## Matching a required minimum optical phonon frequency across crystals of space group R3m

The aim was to find, among 11 crystals of space group R3m, a crystal whose minimum optical phonon frequency equals 23.6 cm⁻¹ to within 3.0 cm⁻¹. Each candidate was calculated in turn using PET-OMat-S in UPET.

Earlier calculations provide the bulk modulus of each candidate. These are collected in the following table.

| candidate | bulk modulus (GPa) |
|---|---|
| Al5As4P | 70.28 |
| Hf2CoCuGe2 | 132.31 |
| Hf2Ti3C2N3 | 251.30 |
| Si9C | 93.11 |
| Ga5SbAs3P | 57.15 |
| Cd7Te5Se2 | 36.58 |
| ScAl2In2N5 | 144.38 |
| Zn3Hg2Se3S2 | 52.52 |
| Co7W3Mo3 | 235.85 |
| Si4PbC5 | 170.28 |
| Mn2FeCuSb2 | 89.92 |

Earlier data for crystals of space group R3m suggest that the bulk modulus and the minimum optical phonon frequency vary together: where the bulk modulus is higher, the minimum optical phonon frequency is mostly higher as well. The choice of candidates followed this pattern.

1. We began with Co7W3Mo3, for which the minimum optical phonon frequency was calculated to be 81.3 cm⁻¹.
2. To lower the value, a candidate with a lower bulk modulus was selected. Mn2FeCuSb2, with 89.92 GPa, gave 75.6 cm⁻¹.
3. With the result above the target, the search moved to Zn3Hg2Se3S2, whose bulk modulus is lower at 52.52 GPa, and obtained 23.3 cm⁻¹.

This crystal thus satisfies the target of 23.6 cm⁻¹ and concludes the search.